## Finding a target longitudinal speed of sound among crystals that contain indium

I looked among 12 crystals that contain indium for a longitudinal speed of sound of 3.17 km/s, within 0.07 km/s. The longitudinal speed of sound was calculated for one candidate after another, with PBEsol in VASP. I already had the mean atomic mass for each candidate, as given below.

| candidate | structure | mean atomic mass (u) |
|---|---|---|
| InAuTe2 | I-42d | 141.7 |
| InCuSe2 | I-42d | 84.1 |
| In2Ni2Au | P3m1 | 108.8 |
| In4SbAs3 | I-42m | 100.7 |
| Ga2InSb3 | C222 | 103.3 |
| YIn | CsCl type | 101.9 |
| Lu2GaInO6 | R3 | 63.0 |
| In4Sb3P | P-4m2 | 106.9 |
| Ga2InSb3 | P6_3mc | 103.3 |
| GaIn2As3 | I-4m2 | 87.4 |
| AlInB2N4 | P-4m2 | 27.4 |
| Ga3In3AsP5 | P3m1 | 65.3 |

For crystals that contain indium, earlier results indicate that a higher mean atomic mass mostly goes with a smaller value of longitudinal speed of sound, and I chose the candidates with this in mind.

1. A first run for YIn gives 3.82 km/s.
2. Since the result is too high, the next candidate has a higher mean atomic mass. I chose In2Ni2Au (108.8 u), which gives 4.13 km/s.
3. The rule of thumb failed for In2Ni2Au, whose result moved away from the target. The mean atomic mass is not the only factor, so I went on with the search. Since the result is too high, the next candidate has a higher mean atomic mass. I chose InAuTe2 (141.7 u), which gives 3.16 km/s.

This crystal meets the target of 3.17 km/s, and I ended the search here.